# Search over biaxial strain in the (100) plane for a target density in ThPt2Si2 (I4/mmm)

At which biaxial strain in the (100) plane does the density of ThPt2Si2 (I4/mmm) reach 13.3 g/cm³, within 0.1 g/cm³? Calculations with PBEsol in the unnamed code answer this. At settings other than -3.6, -2.4, -1.2 and 0 %, no runs can be done.

Starting at 0 % yields 12.8 g/cm³. So far the result is too low. Because stretching a crystal usually lowers its density, the search turns to -2.4 %. The run there gives 13.1 g/cm³. Following a straight line through the last two runs leads to about -4.0 %. At -3.6 %, nearest to that, the result is 13.3 g/cm³. The target of 13.3 g/cm³ is met within the tolerance, and the search is complete after three runs.